# Birefringence of MgSe (rock salt) tuned by strain along [001] under uniaxial stress

Aim of this series: the strain along [001] under uniaxial stress giving MgSe (rock salt) a birefringence of 0.027 within 0.001, found from runs with PBEsol in the unnamed plane-wave code. Only the settings 0, +1.2, +2.4 and +3.6 % were available for runs.

Started at +1.2 %. Result: 0.009. Since the value was too low and one run gave no direction, the next run was placed at 0 %. Result: 0.000. A straight line through the last two runs reached the target at about +3.6 %. The nearest available setting was +3.6 %, which gave 0.027. The result lay within the tolerance, so the search stopped there.

All runs described above are listed below in the order they were made.

| strain (%) | birefringence, extraordinary less ordinary index |
|---|---|
| 1.2 | 0.009 |
| 0 | 0.000 |
| 3.6 | 0.027 |